Which pressure gives HfWO5 (I4mm) a density of 5.76 g/cm³, to within 0.02 g/cm³? We find out by calculating with PBE in VASP. The settings we can actually compute are 0, 3, 6 and 9 GPa, and that is the full list.

Our first try is at 3 GPa, and it comes out at 5.49 g/cm³. Right now we are too low. Here the physics helps: pressure raises the density. That points us to 9 GPa, which gives 5.76 g/cm³. We now hit 5.76 g/cm³ within the tolerance, which finishes the search after two runs.